For Ti2AlC (P6_3/mmc), the pressure required to bring the mean nearest-neighbour distance to 2.284 Å, within 0.003 Å, was established by a series of PBE calculations with GPAW. Only the settings 0, 5, 10 and 15 GPa could be sampled in the calculations.

A value of 2.306 Å resulted from the initial run at 0 GPa. The value obtained so far was too high. Since pressure usually brings the atoms closer together, the search moved to 5 GPa, which gave 2.283 Å. The target of 2.284 Å is thus met within the tolerance, and the search was concluded after two runs. Interpolation between the runs places a value of exactly 2.284 Å at about 4.78 GPa.